At which biaxial strain in the (001) plane does the mean nearest-neighbour distance of Ag5PS4I2 (Amm2) reach 2.3750 Å, within 0.0010 Å? We answer this with PBEsol calculations in the unnamed plane-wave code. The choice is limited to -1, 0, +1 and +2 %. A run at a setting in between is not possible.

We begin with 0 % and obtain 2.3654 Å.

With the value too low, and knowing that stretching a crystal usually moves its atoms apart, we choose +2 %. This run gives 2.3790 Å.

A straight line through the last two runs reaches the target at about +1.4 %. The nearest available setting is +1 %. It gives 2.3720 Å.

So none of the available settings works. The results for the neighbours +1 % and +2 % enclose 2.3750 Å, yet both lie outside the tolerance. The nearer one is +1 %, with 2.3720 Å. A straight line through both results reaches 2.3750 Å near +1.4 %.

The runs are summed up in the table that follows. They appear in the order in which they were made.

| strain (%) | mean nearest-neighbour distance (Å) |
|---|---|
| 0 | 2.3654 |
| 2 | 2.3790 |
| 1 | 2.3720 |